Search over share of Hf replaced by Ti for a target electronic permittivity in HfO2 (P4_2/nmc)

Using PBEsol in VASP 6.6.1, the share of Hf replaced by Ti is varied until the electronic permittivity of HfO2 (P4_2/nmc) lies within 0.070 of 5.264. Only the settings 0, 25, 50, 75 and 100 % were available for the runs.

Starting at 25 %, the calculation gives 5.468. This is too high, and one run does not show which way to go, so a second run is made at 0 %. It gives 5.134. Since the target of 5.264 falls between the results for 0 % and 25 %, and no setting lies between these two, no run can meet the tolerance. Setting 0 % gives the closest value, 5.134. Interpolating linearly, the target would be reached at about 10 %.